Which pressure gives Co2Ni2As3P (Pmm2) a mean nearest-neighbour distance of 2.32 Å, within 0.01 Å? Runs with PET-MAD-S 1.6 in UPET settle it. The search is limited to 0, 5, 10, 15 and 20 GPa, as runs at other settings are not possible.

At 0 GPa the result is 2.34 Å. The current value is too high. It is known that pressure usually brings the atoms closer together. This points to 10 GPa, and the run there gives 2.30 Å.

A linear estimate from the last two runs puts the target near 5.0 GPa. The closest setting, 5 GPa, gives 2.32 Å. This is within the tolerance of the target, so the search ends.